We sought, among 11 crystals of space group P3m1 that contain sulfur, one with a band gap of 0.98 eV, within 0.09 eV. The band gap was calculated for one candidate at a time, using mBJ in VASP 6.6.1. Each structure had been relaxed with PBE before the present calculations. Each candidate's mean atomic mass, known in advance, appears in the table below.

| candidate | mean atomic mass (u) |
|---|---|
| Zn2TeS | 72.6 |
| Cd4Hg2Se5S | 106.5 |
| Zn6Te2SeS3 | 68.6 |
| Zn5HgS6 | 60.0 |
| Hg3SeS2 | 124.1 |
| Zn6Hg2SeS7 | 68.6 |
| CdHgSeS | 106.0 |
| Zn3SeS2 | 56.5 |
| CdZnS2 | 60.5 |
| Cd6Te2SeS3 | 92.1 |
| MgZn5S6 | 45.3 |

For crystals of space group P3m1 that contain sulfur, earlier results indicate that the band gap is mostly smaller where the mean atomic mass is higher. This served as a guide in the search. For Zn5HgS6, the first candidate, the calculated band gap is 2.05 eV. Being too high, the value calls for a higher mean atomic mass. For Cd6Te2SeS3, with 92.1 u, the result is 1.07 eV. With this result within the tolerance, the crystal meets the target of 0.98 eV, and no further candidates were examined.